The question was which pressure gave Si2Ge2Sn (R3m) a density of 4.56 g/cm³, within 0.01 g/cm³. It was answered with calculations using PBE in the unnamed plane-wave code. Calculations could be carried out only at 0, 1, 2 and 4 GPa.

The first run, at 0 GPa, gave 4.30 g/cm³. The run left the value too low. As pressure raises the density, the setting was moved to 2 GPa, and the result was 4.43 g/cm³. Following a straight line through the last two points, the target was expected at about 4.0 GPa. The next run, at 4 GPa, gave 4.55 g/cm³. With the result within the tolerance around the target of 4.56 g/cm³, the search was complete after three runs.